Using VASP and PBE, we look for the biaxial strain in the (001) plane at which the calculated volume per atom of Sr3NbRu2O9 (Cmmm) equals 12.45 Å³, allowing a deviation of 0.03 Å³. You are limited to the settings -2, -1, 0, +1 and +2 %, and no runs can be made at values in between.

We begin with a run at 0 %, which gives 12.78 Å³. Since the value is too high and stretching a crystal usually gives it more volume, there is no need to test settings on the other side. The next run, at -2 %, produces 12.46 Å³. This meets the target of 12.45 Å³ within the tolerance, and the search is complete.